### Search over biaxial strain in the (001) plane for a target maximum zone-centre phonon frequency without LO shift in Ca3PbF8 (Pm-3m)

Using r2SCAN in the unnamed plane-wave code, we searched for the biaxial strain in the (001) plane that brings the maximum zone-centre phonon frequency without LO shift of Ca3PbF8 (Pm-3m) to 393 cm⁻¹, with a tolerance of 1 cm⁻¹. Only the settings -0.8, 0, +0.8 and +1.6 % were available for runs, and no values between them have been computed.

A first run at +1.6 % yielded 388 cm⁻¹.

Since the first result was too low and had come from a setting at the edge of the range, every remaining candidate lay on a single side of it. The search moved to 0 %, and this run gave 397 cm⁻¹.

Following a straight line through the previous two results, we expected to meet the target at about +0.71 %. The closest available setting, +0.8 %, gave 392 cm⁻¹.

This lies within the tolerance, so the search ended here after three runs.

All of the runs described above appear in the next table, listed in the sequence in which they were made.

| strain (%) | max. phonon at Γ, no LO shift (cm⁻¹) |
|---|---|
| 1.6 | 388 |
| 0 | 397 |
| 0.8 | 392 |